Search for a target minimum direct gap among crystals that contain sulfur

The aim is to find which of 9 crystals that contain sulfur has a minimum direct gap of 6.929 eV, within 0.080 eV. The minimum direct gap is calculated for one candidate at a time with r2SCAN in the unnamed code.

For each candidate, the volume per atom has been determined in earlier calculations:

```
candidate         volume per atom (Å³)
Sr2VInS6 (Pmm2)                 24.808
LiInS2 (I-42d)                  22.829
MgCd5S6 (P3m1)                  24.950
Li2SO4 (P2_1/c)                 11.668
CaCu2SnSe3S (Cm)                24.795
ZnCu2SiSeS3 (Cm)                18.643
MgCdS2 (P-4m2)                  23.980
PtSnS4 (Imma)                   22.263
CsInMoS4 (F-43m)                54.737
```

In selecting candidates, use was made of the observation that crystals that contain sulfur with a larger volume per atom mostly have a smaller minimum direct gap, according to earlier results. The first candidate is MgCd5S6, with a calculated minimum direct gap of 1.829 eV. This result is too low, so a crystal with a smaller volume per atom is taken next: ZnCu2SiSeS3, with 18.643 Å³. It gives 1.440 eV. The calculation for ZnCu2SiSeS3 moved the result away from the target, in contradiction to the rule of thumb. The volume per atom alone does not decide the outcome, and further candidates are calculated. Since the result is too low, Li2SO4 is chosen next for its smaller volume per atom of 11.668 Å³. Its calculated value is 6.951 eV. The target is met by Li2SO4, at 6.951 eV, after three runs.